The question here is which of 11 crystals of four elements has a band gap of 1.7 eV, within 0.1 eV. The band gap is calculated with r2SCAN in GPAW 26.7.0, for one candidate at a time. Before these calculations were made, the structures had been relaxed with a different method, PBEsol.

Each candidate's mean atomic mass is known beforehand, as the following table shows.

```
candidate	structure	mean atomic mass (u)
AlGaBP3	Imm2	33
BaAlSiH	P3m1	48
GaBSbAs	Pmm2	69
TiVMo2Si4	Pmm2	50
Al2InAs2P	I-4m2	58
NiPtSiGe	Pmc2_1	89
KGaSnO4	P6_3	42
AlGa3In2As6	Cm	76
Rb2LiMoF6	Fm-3m	39
Al3Ga3As5P	Cm	58
HfSi2Ge2C	P3m1	65
```

Earlier results for crystals of four elements show that those with a higher mean atomic mass mostly have a smaller band gap. This guides the choice among the candidates.

Taking Rb2LiMoF6 as the first candidate, we obtain a band gap of 2.9 eV.

Since the result exceeds the target, we turn to a higher mean atomic mass and take Al2InAs2P, with 58 u, which gives 1.7 eV.

This meets the target 1.7 eV within the tolerance, and the search among the crystals concludes after two runs.